The aim is to find, among 13 crystals of three elements, one with a maximum zone-centre phonon frequency without LO shift of 748 cm⁻¹, give or take 20 cm⁻¹. Candidates are calculated one by one with MACE-MPA-0 in MACE 0.3.16.

Earlier calculations already give the mean nearest-neighbour distance of each candidate:

```
candidate	structure	mean nearest-neighbour distance (Å)
ScGa5N6	R3	1.9675
K2ZnO2	Immm	2.2814
Mg4TeO7	F-43m	1.9385
TaNbSe5	Pm	2.4924
NbFeSb	half-Heusler	2.5518
NbAlO4	P2_1/c	1.9055
AlInO3	R32	1.9874
Ru8Si7Ge	Cm	2.4610
AlNi2W	Heusler	2.5572
Ti2FeMo	P2/m	2.5767
Mg6CdS7	R-3m	2.6163
RbBiTe2	P6_3/mmc	3.3180
Ti2NbAl9	C2/m	2.6649
```

Earlier results for crystals of three elements show that those with a larger mean nearest-neighbour distance mostly have a lower maximum zone-centre phonon frequency without LO shift, which helps guide the choice.

Candidate one is Ti2NbAl9, and it gives 367 cm⁻¹. The result is below the target. Moving to a smaller mean nearest-neighbour distance, we try NbAlO4 (1.9055 Å), which gives 759 cm⁻¹. This crystal meets the target, so the search is done.